To find the pressure that brings the mean nearest-neighbour distance of HfSi2GeO8 (Imm2) to 1.8046 Å (within 0.0020 Å), I ran a series of PBEsol calculations in GPAW 26.7.0. Runs are only possible at 0, 5, 10 and 20 GPa, so I'll stick to those.

My first run was at 20 GPa, which gives 1.7801 Å.

The result so far is too low, and pressure usually brings the atoms closer together. That points to 5 GPa, and the run there gave 1.8045 Å.

That falls inside the tolerance, and the search took two runs in total.